The aim is to find the biaxial strain in its plane at which the mean nearest-neighbour distance of WS2 (single layer) comes to 2.399 Å, within 0.001 Å. Calculations with SevenNet-0+D3(BJ) in SevenNet are used for this. The available settings are limited to -2, -1, 0, +1 and +2 %, and no runs can be made at other values.

Starting at 0 %, the result is 2.412 Å. As stretching a crystal usually moves its atoms apart, and the present result is too high, the setting −1 % lies on the appropriate side. Its run gives 2.406 Å. The last two runs, joined by a straight line, point to about −2.2 %. At −2 %, the nearest setting available, the result is 2.400 Å. The target is 2.399 Å, and this result falls within the tolerance. The search ends after three runs.